The task is to find, among 11 crystals of space group P3m1, one with a heat capacity at 300 K of 21.45 J/(K·mol of atoms) within 0.30 J/(K·mol of atoms). Each candidate is calculated in turn with PET-OMAD-S in UPET. The table gives the known mean atomic mass of the candidates:

| candidate | mean atomic mass (u) |
|---|---|
| Al2InAs3 | 65.59 |
| AlBPN | 20.69 |
| ScGaN2 | 35.67 |
| Ga2BAs3 | 62.50 |
| Ga2InP3 | 57.86 |
| TiAlCu | 46.13 |
| CaGaSnH | 57.38 |
| CaAlSiH | 24.04 |
| MoSi3C4 | 28.53 |
| CsRbPdC2 | 69.76 |
| AlInSbP | 73.63 |

To choose the next candidate, use the trend seen earlier for crystals of space group P3m1: those with a higher mean atomic mass mostly have a higher heat capacity at 300 K.

For MoSi3C4, the first candidate, the calculation gives 15.54 J/(K·mol of atoms). The result lies below the target, so CsRbPdC2, whose mean atomic mass is higher at 69.76 u, is tried. It gives 21.63 J/(K·mol of atoms). The search therefore ends here, after two runs, with the crystal that reaches 21.45 J/(K·mol of atoms).